The aim is to find the biaxial strain in the (111) plane at which MgO (rock salt) has a mean nearest-neighbour distance of 2.1355 Å, to within 0.0020 Å. Each run uses rigid-ion Morse in LAMMPS. Results can be obtained at 0, +1.5, +3 and +4.5 %, but not at intermediate settings.

Run one is made at +4.5 % and gives 2.1644 Å.

The value so far is too high. Since stretching a crystal usually moves its atoms apart, the next setting is +3 %. It gives 2.1494 Å.

A linear estimate from the last two results puts the target near +1.6 %. The closest setting available, +1.5 %, gives 2.1347 Å.

The search ends here, after three runs. The result is within the tolerance.